Runs with PBEsol in VASP are used to find the strain along [0001] under uniaxial stress that brings the uniaxial stress of TaAgO3 (R-3c) to 1.3 GPa, within 0.2 GPa. The choice is limited to -1.5, -0.75, +0.75 and +1.5 %, since runs are possible only there.

Starting at −1.5 %, the value is −2.3 GPa. +0.75 % comes next and gives 1.2 GPa. It was chosen because the value so far is too low and more stretching needs more tensile stress. That lies close enough to the target of 1.3 GPa, and the search stops here.